# Candidates from potassium vacancies in crystals that contain oxygen for a given defect formation energy

Using MACE 0.3.16 with MACE-MPA-0, candidates among 8 potassium vacancies in crystals that contain oxygen are calculated one by one until one has a defect formation energy of 3.38 eV, within 0.04 eV.

Each candidate already has a calculated outward shift of the neighbours. These are:

```
candidate  crystal structure                                                              defect  mean outward shift of neighbours (Å)
KNb2CuO6                 R32                                         K vacancy, cell of 39 atoms                                -0.078
KTaO3                 P4/mmm  K vacancy, −1% biaxial strain in the (001) plane, cell of 29 atoms                                 0.027
K3Ta2NbO9             P4/mmm                           K vacancy (site 2 of 2), cell of 29 atoms                                 0.019
K2NbSbO6                Pmm2                                         K vacancy, cell of 39 atoms                                 0.044
K2TaNbO6              P4/mmm                                         K vacancy, cell of 39 atoms                                 0.024
KNbO3                    R3m                                         K vacancy, cell of 34 atoms                                 0.029
KBrO3                    R3m                                         K vacancy, cell of 44 atoms                                 0.219
KPd2O3                  R-3m                                         K vacancy, cell of 23 atoms                                 0.051
```

For potassium vacancies in crystals that contain oxygen, earlier results link a larger outward shift of the neighbours with a higher defect formation energy in most cases. Candidates are picked with this in mind. First candidate: the K vacancy in K2TaNbO6, with a defect formation energy of 3.33 eV. To bring the value up, the K vacancy in KNbO3 is chosen (outward shift of the neighbours 0.029 Å, larger). Result: 3.60 eV. The result is above target. Next comes the K vacancy in KTaO3, whose outward shift of the neighbours is smaller at 0.027 Å, and it gives 3.40 eV. This crystal fits the target, and the search ends after three runs.